### A target Fermi velocity among crystals that contain antimony

Task: find, among 9 crystals that contain antimony, a crystal whose Fermi velocity is 13.0 ×10⁵ m/s (tolerance 0.2 ×10⁵ m/s). Method: PBEsol, program: Elk 10.4.9, one candidate per run. Before these calculations, the structures were relaxed with r2SCAN.

The table below gives the known mean atomic mass of each candidate.

```
candidate         mean atomic mass (u)
InSb (rock salt)                 118.3
AlSb (R-3m)                       74.4
InSb (C2/m)                      118.3
Ag3Sb (Pmm2)                     111.3
In2SbN (P-4m2)                    91.4
SnSb (rock salt)                 120.2
InBSbP (P3m1)                     69.6
SnSb (P6/mmm)                    120.2
GaInSb2 (R-3m)                   107.0
```

In earlier results for crystals that contain antimony, the mean atomic mass and the Fermi velocity mostly rise together: a higher mean atomic mass, a higher Fermi velocity. This trend guides the search among the candidates.

The first candidate is InSb (C2/m). Its Fermi velocity comes out at 11.2 ×10⁵ m/s. Too low. Next is a crystal with a higher mean atomic mass, namely SnSb (rock salt) (120.2 u), which gives 12.9 ×10⁵ m/s. The result is within the tolerance, so this is the crystal that was looked for.